Finding a crystal with a set formation energy among crystals of space group Cmmm

The goal is a formation energy of −0.50 eV/atom, to within 0.10 eV/atom, among 13 crystals of space group Cmmm. Candidates are calculated one after another with LDA in SIESTA. The mean nearest-neighbour distance of each candidate is known from earlier calculations:

| candidate | mean nearest-neighbour distance (Å) |
|---|---|
| Sb3O7F | 1.99 |
| AuPd3 | 2.75 |
| Hf3TiS8 | 2.55 |
| IrRuO4 | 1.93 |
| HfSnO4 | 2.06 |
| VPO4 | 1.73 |
| GaIn3 | 3.02 |
| HfGeO4 | 1.94 |
| HfSiO4 | 1.83 |
| WMoO4 | 1.95 |
| CoNiPt2 | 2.58 |
| TiIrO4 | 1.95 |
| Al4NiCuIr2 | 2.51 |

In earlier results for crystals of space group Cmmm, mean nearest-neighbour distances and formation energies mostly rise together: a larger mean nearest-neighbour distance, a higher formation energy. The selection follows this trend. Starting with Hf3TiS8, the formation energy comes out at −1.41 eV/atom. The result is below the target. We move to a larger mean nearest-neighbour distance and take AuPd3 (2.75 Å), which gives −0.02 eV/atom. From the last two results, a linear estimate puts the target near a mean nearest-neighbour distance of 2.68 Å. The next candidate is therefore CoNiPt2, with 2.58 Å. It gives −0.05 eV/atom. No crystal was found. Judging by the results and the search rule, the mean nearest-neighbour distance should lie between 2.55 Å and 2.58 Å, yet every remaining candidate falls outside this interval. Closest was CoNiPt2, with −0.05 eV/atom.